Selecting from crystals that contain sulfur by effective hole mass

Among 13 crystals that contain sulfur, one with an effective hole mass of 0.20 mₑ, within 0.02 mₑ, is sought. Candidates are calculated one at a time with PBEsol in GPAW 26.7.0. The crystal structures had been relaxed beforehand with PBE+D3(BJ).

For each candidate the minimum direct gap is known from earlier calculations and appears in the following table.

| candidate | structure | minimum direct gap (eV) |
|---|---|---|
| HfPtS4 | P2/m | 0.829 |
| WMoSe2S2 | Cm | 1.401 |
| AlGaSeS | P3m1 | 1.588 |
| Mo2SeS3 | P3m1 | 1.316 |
| MoS2 | P6_3/mmc | 1.692 |
| ZrHf2S6 | C2/m | 0.903 |
| GaInS2 | P-6m2 | 0.943 |
| Ga3InSe3S | P3m1 | 0.625 |
| MoS2 | R3m | 1.766 |
| Mo4SeS7 | Cm | 1.347 |
| PtSnS4 | P2/m | 1.003 |
| Sn3SeS5 | P3m1 | 1.119 |
| Bi2Te2S | R3m | 0.522 |

In crystals that contain sulfur, as earlier results show, the effective hole mass mostly rises with the minimum direct gap, being larger where the minimum direct gap is larger, and the choice follows this. The calculation for MoS2 (P6_3/mmc), taken first, yields 0.70 mₑ. Too high. Moving to a smaller minimum direct gap, the next candidate is HfPtS4 (0.829 eV), which gives 0.55 mₑ. Since the result lies above the target, the next candidate should have a smaller minimum direct gap. The choice is Bi2Te2S (0.522 eV), giving 0.15 mₑ. Drawn through the last two results, a straight line meets the target at a minimum direct gap of about 0.560 eV. Nearest among those left is Ga3InSe3S, at 0.625 eV. It yields 0.21 mₑ. With this value inside the tolerance, the search is complete after four runs.